### Tuning the film height of Bi2Te2Se (single layer) by biaxial strain in its plane

The aim is to find the biaxial strain in its plane that gives Bi2Te2Se (single layer) a film height of 7.092 Å, to within 0.010 Å. Runs with LDA in GPAW settle the question. Runs are available only at the following settings: -0.8, 0, +0.8 and +1.6 %.

The first run, at 0 %, gives 7.158 Å. The value is above the target, and a single run cannot tell the direction. A second run at +1.6 % gives 7.031 Å. A linear estimate from the last two runs points to about +0.83 %. The run is made at +0.8 %, the nearest available setting, and yields 7.094 Å. This is close enough to 7.092 Å, so no further runs are needed.